The question is at which biaxial strain in the (001) plane the minimum direct gap of Si5GeN8 (Pm) reaches 3.736 eV, within 0.020 eV. I answered it with calculations using PBE in GPAW 26.7.0. Settings other than 0, +1, +2 and +3 % could not be run, so only those values are covered.

A first run at 0 % yields 4.106 eV. With the first run at the end of the range already too high, the search could only move one way. Running +1 % gave 4.014 eV. That moved the right way but not far enough, so the next run is at +3 %, further on. It gives 3.733 eV. This one is within tolerance: 3.733 eV at +3 %. That makes three runs in all.